The aim is to find the pressure that gives Mg (hcp) a c-axis product of resistivity and mean free path of 9.573 ×10⁻¹⁶ Ω m², to within 0.005 ×10⁻¹⁶ Ω m². We run calculations with r2SCAN in VASP 6.6.1 to find it. Only the following settings are possible for the runs: 0, 0.5, 1 and 1.5 GPa.

The first result, at 0 GPa, is 9.662 ×10⁻¹⁶ Ω m².

The search started at one end of the range, and the result was too high. That leaves only the settings on one side. I chose 1 GPa for the next run. The result was 9.561 ×10⁻¹⁶ Ω m².

The results at 0 GPa and 1 GPa are on either side of the target. We try 0.5 GPa, which lies between them. This gives 9.573 ×10⁻¹⁶ Ω m².

This is within the tolerance, and the search is finished.

Table of all runs, in the order they were carried out:

```
pressure (GPa)  c-axis product of resistivity and mean free path (×10⁻¹⁶ Ω m²)
0                                                                        9.662
1                                                                        9.561
0.5                                                                      9.573
```